Calculations with PBEsol in Quantum ESPRESSO 7.5 are used to find which of 16 crystals of space group Pm-3m that contain fluorine reaches a Young's modulus of 51.78 GPa, within 2.00 GPa. We go through the candidates one by one.

Earlier calculations give the mean nearest-neighbour distance of each candidate. The table below lists these values.

| candidate | mean nearest-neighbour distance (Å) |
|---|---|
| CdPb3F8 | 2.42 |
| Na4HF3 | 2.33 |
| Na4Cl3F | 2.72 |
| K3SF | 2.70 |
| Cs4ClF3 | 3.15 |
| Ca3PF3 | 2.61 |
| K3NaF4 | 2.59 |
| Cs3NaF4 | 2.89 |
| Rb4ClF3 | 2.98 |
| K4ClF3 | 2.82 |
| Rb4BrF3 | 3.05 |
| Rb4Cl3F | 3.19 |
| Rb4I3F | 3.54 |
| K4BrF3 | 2.89 |
| RbK3F4 | 2.69 |
| K4IF3 | 3.03 |

We can make use of earlier results for crystals of space group Pm-3m that contain fluorine. In those, the mean nearest-neighbour distance and the Young's modulus mostly move in opposite directions, so a larger mean nearest-neighbour distance points to a lower Young's modulus.

We begin with Rb4I3F. Its Young's modulus comes out as 15.37 GPa. The result falls short of the target. So we look for a smaller mean nearest-neighbour distance and take Rb4ClF3, with 2.98 Å. Its result is 29.93 GPa. That is too low, so next we pick a crystal with a smaller mean nearest-neighbour distance: K3NaF4, at 2.59 Å. It gives 50.60 GPa. That is close enough to 51.78 GPa, and the search ends with this crystal.